Using PBE in Quantum ESPRESSO, we searched for the pressure giving a density of 6.489 g/cm³ for VCo2MoSi2 (P-4m2), to within 0.010 g/cm³. Runs were possible only at 0, 1.5, 3, 4.5 and 6 GPa.

The search began at 6 GPa, with a result of 6.653 g/cm³. 3 GPa came next and gave 6.561 g/cm³. It was chosen because the value had been too high and pressure raises the density. A straight line through the last two runs reached the target at about 0.7 GPa. The nearest available setting was 0 GPa, which gave 6.466 g/cm³. With the target between the values at 0 GPa and 3 GPa, the next choice was 1.5 GPa. This gave 6.514 g/cm³. The search ended without a match. 0 GPa and 1.5 GPa were adjacent settings whose results bracketed 6.489 g/cm³, yet both fell outside the tolerance. 0 GPa came closest with 6.466 g/cm³. Linear interpolation put the target at roughly 0.7 GPa.